The question here is what pressure brings the density of TaSbO5 (I4mm) to 5.13 g/cm³, to within 0.02 g/cm³. Calculations with PBEsol in VASP 6.6.1 answer it. The settings we could run are 0, 3, 6 and 12 GPa. Nothing in between was computed.

Starting at 3 GPa gives 5.01 g/cm³. The value so far is too low. Since pressure raises the density, the next run goes to 6 GPa, which gives 5.13 g/cm³. Good enough. The search ends here, after two runs in total.